Calculations with LDA in GPAW are used to determine the pressure at which the density of InI (Cmcm) equals 6.63 g/cm³, within a tolerance of 0.03 g/cm³. Each run must use one of the following settings: 0, 1, 2, 3 and 4 GPa.

The first run, at 0 GPa, gives 6.13 g/cm³. The value obtained so far is too low. Since pressure raises the density, the next run uses 1 GPa, which gives 6.34 g/cm³. According to a straight line through the last two points, the target lies at roughly 2.4 GPa. At 2 GPa, the nearest available setting, the value is 6.52 g/cm³. The last two runs suggest, by a linear estimate, a setting of about 2.6 GPa. The closest one available is 3 GPa, and it yields 6.69 g/cm³. Since 2 GPa and 3 GPa are neighbouring settings whose results bracket the target of 6.63 g/cm³, and neither result is within the tolerance, no available setting satisfies the condition. The nearest result is 6.69 g/cm³, obtained with 3 GPa. By linear interpolation the target corresponds to about 2.6 GPa.